Searching crystals of space group Pm-3n for a target maximum zone-centre phonon frequency without LO shift

Using PET-OMAD-S in UPET, the maximum zone-centre phonon frequency without LO shift was computed candidate by candidate to find, among 13 crystals of space group Pm-3n, one at 231.6 cm⁻¹ within 5.0 cm⁻¹. The previously known mean atomic mass of the candidates is tabulated below.

| candidate | mean atomic mass (u) |
|---|---|
| AgMo3 | 99 |
| AlMo3 | 79 |
| V3Ge | 56 |
| Nb3Rh | 95 |
| Ti3Hg | 86 |
| Zr3Hg | 119 |
| Re3Sn | 169 |
| Zr3Sn | 98 |
| Ta3Au | 185 |
| GaMo3 | 89 |
| W3Si | 145 |
| Mo3Si | 79 |
| V3Au | 87 |

Earlier results for crystals of space group Pm-3n showed that those with a higher mean atomic mass mostly had a lower maximum zone-centre phonon frequency without LO shift. This trend guided the choice of candidates. For W3Si, calculated first, the maximum zone-centre phonon frequency without LO shift came out as 323.2 cm⁻¹. This result was too high, so a crystal with a higher mean atomic mass was taken next: Ta3Au, with 185 u, gave 230.6 cm⁻¹. The search among crystals ended here, as this candidate matched the target within the tolerance.